To find a minimum direct gap of 4.84 eV within 0.10 eV among 12 crystals of space group R3, candidates are calculated one at a time with LDA in Quantum ESPRESSO. All crystal structures were relaxed beforehand with PBEsol.

The table gives the known mean atomic mass of each candidate.

```
candidate   mean atomic mass (u)
MgCdSn2O6                     47
Al3GaO6                       25
Al3InO6                       29
Zr3Si3N8                      34
NaLiHfMoO6                    40
Al2GaInO6                     33
NaLiTiMoO6                    27
NaLiZrMoO6                    31
ScAl3O6                       22
NaLiMoSnO6                    34
ScAl2InO6                     31
Y2ScBiO6                      53
```

Earlier results for crystals of space group R3 show that those with a higher mean atomic mass mostly have a smaller minimum direct gap, which guides the choice.

First, Y2ScBiO6 is calculated, giving 3.20 eV. This is too low, so a crystal with a lower mean atomic mass follows: Zr3Si3N8 (34 u), which gives 2.40 eV. The result for Zr3Si3N8 runs against the rule of thumb and lies further from the target, so more than the mean atomic mass matters. We continue. Since the result is too low, we turn to a lower mean atomic mass and take Al3GaO6 (25 u). It gives 4.87 eV. This result is within tolerance of the target, so this is the crystal sought.